Search among 10 crystals that contain molybdenum for a minimum direct gap of 0.793 eV, within 0.030 eV. Method: rev-vdW-DF2 in Quantum ESPRESSO 7.5, one candidate per run. The table below lists the formation energy of every candidate, taken from earlier calculations.

| candidate | formation energy (eV/atom) |
|---|---|
| WMoS4 (Pmma) | -1.00 |
| Mo4Te5SeS2 (Pm) | -0.45 |
| VReMo2S8 (Imm2) | -1.00 |
| WMoSe2S2 (Pm) | -0.81 |
| WMoSe2S2 (P-6m2) | -0.81 |
| W3MoTe4Se4 (Cm) | -0.31 |
| WMo3Te4S4 (Pm) | -0.57 |
| WMo2Te4Se2 (P3m1) | -0.32 |
| W3MoTe2Se6 (Pmm2) | -0.44 |
| W2Mo2Te3Se5 (P3m1) | -0.41 |

The choice relies on earlier results for crystals that contain molybdenum: where the formation energy is higher, the minimum direct gap is mostly smaller. Starting with WMoS4, the calculation gives 1.467 eV. A candidate with a higher formation energy should bring the value down. The next one is WMo2Te4Se2, whose formation energy is -0.32 eV/atom, and it gives 0.567 eV. By a linear estimate from the last two results, the target lies at about -0.49 eV/atom in formation energy. Next is Mo4Te5SeS2 (-0.45 eV/atom): 0.834 eV. Linear estimate: target at formation energy ≈ -0.43 eV/atom. The closest remaining candidate, W3MoTe2Se6 at -0.44 eV/atom, gives 0.829 eV. Above target. W2Mo2Te3Se5, whose formation energy is higher at -0.41 eV/atom, gives 0.784 eV. This crystal is the one sought. Search complete.